The task is to find which of 8 crystals of space group R-3m that contain silver has a density of states near the Fermi level of 0.37 states/eV per atom, within 0.01 states/eV per atom. The density of states near the Fermi level is calculated for one candidate at a time with r2SCAN in GPAW 26.7.0. The calculations used structures previously relaxed with PBEsol.

Known values of the mean atomic mass are available for all candidates and are given in the following table.

| candidate | mean atomic mass (u) |
|---|---|
| InAgSe2 | 95 |
| AgAu | 152 |
| Ag2PSe | 81 |
| Ca4Li2CdAg | 49 |
| InAg | 111 |
| AgSbTe2 | 121 |
| Ag2TeSe | 106 |
| Ag2SeS | 82 |

Earlier results for crystals of space group R-3m that contain silver show that those with a higher mean atomic mass mostly have a lower density of states near the Fermi level. This guides the choice of candidates.

1. For the first candidate, Ag2SeS, the density of states near the Fermi level comes out as 0.49 states/eV per atom.
2. This is above the target, so a crystal with a higher mean atomic mass is taken next: Ag2TeSe, with a mean atomic mass of 106 u. It gives 0.45 states/eV per atom.
3. With the value too high, the next choice is AgSbTe2, whose mean atomic mass of 121 u is higher. The calculation gives 0.23 states/eV per atom.
4. The last two results, taken on a straight line, reach the target at a mean atomic mass of approximately 111 u. The candidate closest to this value is InAg (111 u), for which the result is 0.36 states/eV per atom.

The value is within the tolerance of the target, so this is the crystal that was looked for, and four runs were needed.